To determine the pressure that gives CdCu2SiSe2S2 (Fmm2) a lattice parameter a of 7.803 Å (within 0.003 Å), I performed calculations with PBEsol in the unnamed plane-wave code. The available data are limited to the settings 0, 0.5, 1 and 2 GPa.

A first calculation at 0 GPa yields 7.817 Å. The search has so far produced a value that is too high. As pressure usually shortens the lattice parameters, the setting to try next is 1 GPa. Its result is 7.786 Å. Drawing a straight line through the two most recent points, I expect the target at about 0.45 GPa. The nearest setting I can use is 0.5 GPa, giving 7.801 Å. This lies within the tolerance of the target, so I end the search here, after three runs.